## Finding the share of P replaced by N that gives TaNbP2 (C2) a target lattice parameter c

The task was to determine at which share of P replaced by N TaNbP2 (C2) has a lattice parameter c of 6.79 Å to within 0.05 Å. I answered it with LDA runs in SIESTA. My runs are restricted to a fixed set of settings, namely 0, 33.3, 66.7, 83.3 and 100 %.

I began with a run at 0 %, which gave 7.38 Å. Because the first result was too high at the extreme setting, only one side of the range is left to search. I took 66.7 % next and obtained 6.77 Å. The result lies within the tolerance of the target, so no further runs are needed.